**Searching films with (11-20) faces for a target electron affinity**

Question: which of 12 films with (11-20) faces has an electron affinity of 4.064 eV, within 0.060 eV? The electron affinity is calculated one candidate at a time with r2SCAN+rVV10 in the unnamed plane-wave code. The calculations used structures previously relaxed with PBEsol. Known band gaps of the candidates, from earlier calculations:

| candidate | crystal structure | film | band gap (eV) |
|---|---|---|---|
| La3YO6(11-20) | P3m1 | 7.7 Å | 3.2 |
| Zn3Hg2SeS4(11-20) | – | 8 Å, Se at the surface | 1.8 |
| Zn3Hg2TeS4(11-20) | – | 8 Å, Te at the surface | 1.9 |
| CaFeSO(11-20) | P6_3mc | 7.5 Å | 0.6 |
| Al2GaSb3(11-20) | P3m1 | 10.9 Å | 0.7 |
| AlInAsP(11-20) | R3m | 12.2 Å | 1.3 |
| In3AsPN(11-20) | P3m1 | 6.0 Å | 0.7 |
| AlIn4As2P3(11-20) | R3m | 6.2 Å | 0.8 |
| GaIn3AsN3(11-20) | P3m1 | 5.4 Å | 0.2 |
| Zn3Hg2S5(11-20) | – | 8 Å, S at the surface | 1.8 |
| CdHg4Te4Se(11-20) | R3m | 6.8 Å | 1.1 |
| GeSnPb3C3(11-20) | P3m1 | 7.9 Å | 0.4 |

For films with (11-20) faces, earlier results link band gap and electron affinity: where the band gap is larger, the electron affinity is mostly smaller. This sets the order of the search.

Al2GaSb3(11-20) is calculated first and gives 4.281 eV. Above target. Next is AlIn4As2P3(11-20), with a larger band gap of 0.8 eV: 4.648 eV. The rule of thumb fails for AlIn4As2P3(11-20): its result moved away from the target. So band gap is not the only factor. The search goes on. To bring the value down, AlInAsP(11-20) is chosen for its larger band gap (1.3 eV). Result: 4.098 eV. This crystal matches the target within the tolerance, which ends the search after three runs.